The question is which of 8 crystals that contain cadmium has a band gap of 1.7 eV, within 0.1 eV. The band gap is calculated for one candidate at a time with MS2 in VASP 6.6.1. The crystal structures had been relaxed with LDA beforehand. The table below gives the known mean atomic mass of every candidate.

| candidate | structure | mean atomic mass (u) |
|---|---|---|
| Cd2Hg2SeS3 | Pmm2 | 100.14 |
| MgZn4CdO6 | R3 | 41.19 |
| Cs2CdSe2O6 | R-3m | 57.47 |
| ZnCdSe2 | R3m | 83.93 |
| Mg2Cd2SeS3 | Pmm2 | 56.07 |
| Cd4Pt | Ccce | 128.94 |
| Zn4CdSnO6 | R3 | 49.05 |
| Zn2Cd2SeS3 | Pmm2 | 66.34 |

The choice of the next candidate is guided by earlier results for crystals that contain cadmium, in which a higher mean atomic mass is mostly accompanied by a smaller band gap.

The first calculation concerns ZnCdSe2. Its band gap comes out at 1.2 eV.

To bring the result up, a candidate with a lower mean atomic mass is needed. The next calculation is for Zn2Cd2SeS3, with a mean atomic mass of 66.34 u, and gives 1.6 eV.

This satisfies the tolerance, so the crystal is the one sought. The search required two runs in total.